Looking for the pressure that gives AlGa2Sb3 (Imm2) the wanted band gap

At which pressure does the band gap of AlGa2Sb3 (Imm2) come to 0.48 eV, give or take 0.04 eV? We answer this with PBE runs in VASP 6.6.1. The available settings are limited to 0, 1.5, 3, 4.5 and 6 GPa, and the answer must be sought among these.

Run 1 at 1.5 GPa gives 0.39 eV. Too low so far. To see which direction helps, a second run at 4.5 GPa: 0.71 eV. From a straight line through the two latest results, the target should be near 2.3 GPa. At 3 GPa, the closest option, the result is 0.58 eV. Neither 1.5 GPa nor 3 GPa gets within the tolerance of the target, although 0.48 eV lies between their results and the two settings are neighbours. The nearer one is 1.5 GPa, with 0.39 eV. A straight line through both results crosses 0.48 eV at about 2.2 GPa.